This memo reports a search for the share of Mo replaced by W at which HfMoCN (P3m1) has a lattice parameter c of 5.746 Å, to within 0.002 Å. All runs use PBEsol in VASP. Only the following settings can be checked: 0, 33.3, 66.7 and 100 %.

Starting at 100 % yields 5.757 Å.

Too high at the extreme setting means every candidate left lies on one side of it. The next run uses 33.3 % and returns 5.736 Å.

From the last two points, a linear estimate places the target at about 65 %. The run at 66.7 %, the closest setting, returns 5.746 Å.

That is within tolerance of the target, so the search stops here.